This part of the report searches 12 crystals that contain selenium for one with an effective hole mass of 0.48 mₑ, within 0.04 mₑ, and the effective hole mass of each candidate is calculated in turn with rVV10 in the unnamed plane-wave code.

The band gap of each candidate is already known from earlier calculations and is listed in the table below.

| candidate | structure | band gap (eV) |
|---|---|---|
| WMo3Te7Se | P3m1 | 0.49 |
| H2Se6C7 | P-1 | 0.70 |
| Ge3Sn2Pb3Te2Se6 | Cm | 0.74 |
| Si4Se7S | P3m1 | 0.33 |
| MgSc2Se4 | R-3m | 1.42 |
| Pb4Te2SeS | Pm | 0.54 |
| AlGa2In3Se3S3 | Cm | 0.37 |
| ScGeSnSbSe2S3 | P3m1 | 0.61 |
| GaInSeS2 | Cmc2_1 | 0.94 |
| Ge4SeS3 | R3m | 0.52 |
| Ag2WSe4 | I-42m | 0.98 |
| WTeSe | Cm | 0.74 |

Previous results for crystals that contain selenium reveal a tendency for a larger band gap to accompany a larger effective hole mass, and the candidates were chosen with this in mind. The search begins with Si4Se7S, for which the calculation gives 0.41 mₑ. The value is below the target, so the search moves to a candidate with a larger band gap. This is AlGa2In3Se3S3, whose band gap is 0.37 eV, and it gives 0.25 mₑ. Contrary to the rule of thumb, the result for AlGa2In3Se3S3 went away from the target, showing that the band gap is not all that counts, and so the search carries on. Because the last result is too low, Pb4Te2SeS was taken next, as its band gap of 0.54 eV is larger, and the calculation gives 0.17 mₑ. The value for Pb4Te2SeS moved away from the target instead of toward it, so the band gap is not the whole story, and further candidates were tried. Because the last result is too low, Ge3Sn2Pb3Te2Se6 was taken next, as its band gap of 0.74 eV is larger, and the calculation gives 0.46 mₑ. This meets the target of 0.48 mₑ within the tolerance, so the search ends with this crystal after four runs.